Goal: among 10 films that contain thallium, one with an electron affinity of 4.887 eV, within 0.100 eV. The electron affinity is calculated per candidate with PBEsol in Quantum ESPRESSO. The following table gives the band gap of the candidates, taken from earlier calculations.

```
candidate          crystal structure                     film  band gap (eV)
TlSn2SbO6(010)                  Amm2                    5.8 Å            2.7
ZnTl2GeSe4(100)                I-42m                    4.0 Å            0.9
TlBiCl4(010)                    Cmmm                   20.2 Å            1.7
GaTlSe2(100)                  I4/mcm                   11.9 Å            0.6
NaTlGeF6(110)                  F-43m                    8.8 Å            5.2
AlTlAsP(11-20)                  P3m1                    6.2 Å            0.8
Na4TlBrCl4(11-20)               R-3m                    8.1 Å            3.5
VTlO3(010)                      Pbcm                   21.9 Å            2.7
TlI(110)                           –  15 Å, Tl at the surface            1.5
KTlBr2(11-20)                  P-3m1                    4.5 Å            3.5
```

For films that contain thallium, earlier results link a larger band gap to a smaller electron affinity in most cases. The choice of candidates follows this rule.

1. The first candidate is VTlO3(010). Its electron affinity comes out as 4.291 eV.
2. We need a higher value and therefore a smaller band gap. The next candidate, TlBiCl4(010) (1.7 eV), yields 4.853 eV.

With this result the target of 4.887 eV is met, and the search among the crystals is complete.